Among 12 films that contain tellurium, one with an ionisation energy of 5.29 eV within 0.05 eV is the goal. We compute the ionisation energy candidate by candidate with PBEsol in GPAW 26.7.0 with local orbitals. All calculations start from structures that r2SCAN had already relaxed. For each candidate, earlier calculations already provide the band gap. The following table summarises these values.

| candidate | crystal structure | film | band gap (eV) |
|---|---|---|---|
| ZnHgTeSe(11-20) | P3m1 | 4.3 Å | 2.12 |
| ZnCd2Te2Se(010) | Imm2 | 8.8 Å | 1.18 |
| Zn5Te4Se(010) | Cm | 8.5 Å | 1.84 |
| HgCdTe2(11-20) | P3m1 | 11.5 Å | 0.94 |
| Sc2GeTe4(100) | I-4m2 | 8.7 Å | 0.64 |
| GeSn2Te2Se(11-20) | P3m1 | 4.3 Å | 0.93 |
| PbTe(010) | NiAs type | 11.6 Å | 0.38 |
| YTeCl(11-20) | P6_3mc | 4.2 Å | 1.84 |
| SnPbTe2(110) | P4/mmm | 9.5 Å | 0.40 |
| Ge6TeSe5(010) | Cm | 5.9 Å | 1.11 |
| RbInTe2(101) | I4/mcm | 5.6 Å | 1.91 |
| Ge2BiSbTe5(010) | Cm | 6.1 Å | 0.92 |

Among films that contain tellurium, a larger band gap mostly goes with a higher ionisation energy, as earlier results show. The search uses this to pick candidates.

The first candidate is ZnHgTeSe(11-20), and its ionisation energy is 5.62 eV. To bring the result down, the next candidate is Zn5Te4Se(010), whose band gap of 1.84 eV is smaller. It gives 5.31 eV. This crystal fits the target of 5.29 eV, and the search concludes after two runs in total.